The biaxial strain in the (001) plane at which CaMnO2 (C2/m) reaches a given mean nearest-neighbour distance

To find the biaxial strain in the (001) plane at which CaMnO2 (C2/m) has a mean nearest-neighbour distance of 2.278 Å (within 0.001 Å), calculations were run with PBE using VASP. The data set contains runs for -2.4, -1.6, -0.8 and 0 %, and for no other settings.

The first run, at 0 %, gives 2.294 Å. The value so far is too high. Since stretching a crystal usually moves its atoms apart, the next run uses −0.8 %, which gives 2.286 Å.

The last two runs define a straight line that meets the target at about −1.60 %. The nearest setting available is −1.6 %, where the calculation gives 2.278 Å. The result is within the tolerance, so the search stops here.